In this example we search for a value of the strain along [001] under uniaxial stress. At that value, the band gap of ZrO2 (P4_2/nmc) should be 4.724 eV, give or take 0.009 eV. We use r2SCAN in Quantum ESPRESSO for every run. The crystal structures were relaxed before these calculations. This was done with another method, PBEsol. Only the following settings can be chosen for a run: -1, 0, +1 and +2 %.

First we try 0 %. We obtain 4.676 eV. The target is higher than this. With only one run, the direction is unknown. So we also calculate at −1 %, which yields 4.572 eV. That step took us away from the target. We turn around and try +2 %. We get 4.753 eV. The results at 0 % and +2 % bracket the target. We choose +1 %, a setting between the two. The result is 4.728 eV. The result is close enough to the target of 4.724 eV. We can stop the search now. One last step is an interpolation between the runs. By that estimate, exactly 4.724 eV lies at about +0.92 %.